# Which of the crystals that contain tin has the wanted band gap

The question is which of 11 crystals that contain tin has a band gap of 1.353 eV, within 0.100 eV. I calculate the band gap with PW91 in GPAW 26.7.0, one candidate at a time. I relaxed the crystal structures beforehand with r2SCAN, a different method from the one behind these values. The mean atomic mass is known for all candidates, as listed below.

| candidate | structure | mean atomic mass (u) |
|---|---|---|
| SiGeSn2 | P2/m | 85 |
| K2SnF6 | Fm-3m | 35 |
| SnO2 | Pbcn | 50 |
| GeSn2Te2Se | P3m1 | 107 |
| Mg4TiSnO8 | F-43m | 28 |
| TiSn2Pb3O9 | Pm | 70 |
| Si3Sn | P3m1 | 51 |
| SnSb | P6/mmm | 120 |
| Si3Sn4C | Pmm2 | 71 |
| CdSnO2 | P2_1/m | 66 |
| Si3Sn4Pb | Pmm2 | 96 |

For crystals that contain tin, earlier results show the band gap mostly falling as the mean atomic mass rises. I use this to pick the next candidate. For Si3Sn4Pb, the first candidate, the band gap comes out at 0.000 eV. The value is too low. Next is Si3Sn4C, with a lower mean atomic mass of 71 u, and it gives 0.000 eV. That is too low, so I take a crystal with a lower mean atomic mass next: SnO2, whose mean atomic mass is 50 u. It gives 1.415 eV. This meets the target 1.353 eV within the tolerance, and the search ends with this crystal.